# Finding the pressure at which C11F7 (C2/m) reaches a target lattice parameter a

Our aim is to find the pressure at which C11F7 (C2/m) has a lattice parameter a of 8.47 Å, within 0.03 Å. To this end we carry out a series of rVV10 calculations in the unnamed code. The calculations, however, can be carried out only at 0, 2, 4 and 8 GPa, so any answer has to come from among these settings.

The search opens with a run at 0 GPa, which gives 8.90 Å. We know that pressure usually shortens the lattice parameters. With the current value too high, this points us toward 4 GPa, and the run there gives 8.56 Å.

The direction was right and the step too short, so we continue to 8 GPa and find 8.40 Å. Between the neighbouring settings 4 GPa and 8 GPa the result passes through the target of 8.47 Å, but neither of them lands within the tolerance. The best we can offer is 8 GPa, at 8.40 Å. A straight line through the two results suggests that the target corresponds to roughly 6.2 GPa.